At which biaxial strain in the (0001) plane does the minimum direct gap of WS2 (R3m) reach 2.27 eV, within 0.02 eV? You answer this with PBE+D3(BJ) calculations in VASP 6.6.1. Only the settings -2.25, -1.5, -0.75 and 0 % are available for runs.

You start at -0.75 % and obtain 2.04 eV. This lies too low. To learn which way the value moves, a second run at 0 % follows, giving 1.93 eV. A linear estimate from the last two runs points to about -2.32 %. You take the closest setting, -2.25 %, and get 2.28 eV. The value is within the tolerance, and the search ends after three runs.